## Screening of crystals of space group R-3 that contain oxygen for a chosen effective electron mass

Which of 12 crystals of space group R-3 that contain oxygen has an effective electron mass of 0.413 mₑ, within 0.050 mₑ? We calculate effective electron mass for one candidate at a time, at the PBEsol level with CP2K 2026.2. For each candidate, the band gap from earlier calculations is shown below.

| candidate | band gap (eV) |
|---|---|
| CaHgC2O6 | 2.0 |
| SrCaC2O6 | 4.9 |
| La2ScAlO6 | 4.5 |
| La4Zr2HfO12 | 4.1 |
| La2YAlO6 | 4.5 |
| Al3InO6 | 3.5 |
| La2SnPbO6 | 2.4 |
| CaMnC2O6 | 2.3 |
| CaMgC2O6 | 5.1 |
| TeSeO6 | 0.7 |
| La2LuAlO6 | 4.4 |
| Li2TaNbO6 | 2.8 |

Within crystals of space group R-3 that contain oxygen, previous results link a larger band gap mostly to a larger effective electron mass. The next candidate is chosen with this in mind.

The calculation for CaMnC2O6 comes first and returns 1.627 mₑ.

Since the value is too high, TeSeO6 is tried next, having a smaller band gap of 0.7 eV. It yields 0.343 mₑ.

Next is CaHgC2O6, whose band gap of 2.0 eV is larger. Its result is 0.866 mₑ.

The search concluded without a match. Based on the results obtained and the rule guiding the selection, the desired crystal should have a band gap between 0.7 eV and 2.0 eV, yet none of the remaining untried candidates falls within this range. The closest computed value, 0.343 mₑ, was found for TeSeO6.